We sought the share of As replaced by P at which the volume per atom of B2SbAs (P-4m2) reaches 15.239 Å³, within 0.060 Å³. The volume per atom was calculated with PBEsol in Quantum ESPRESSO. Only 0, 25, 50, 75 and 100 % are available as settings for the runs.

A first calculation at 50 % yields 15.051 Å³.

Too low. The next run, at 100 %, shows which way to go: it gives 14.443 Å³.

From a straight line through the last two results, the target lies at about 35 %. At 25 %, the closest setting, the value is 15.375 Å³.

25 % and 50 % are adjacent settings, and the target of 15.239 Å³ falls between their results. Neither result lies within the tolerance. The search therefore ends without a match. The nearest result is 15.375 Å³, from 25 %. By linear interpolation, the target would be reached near 35 %.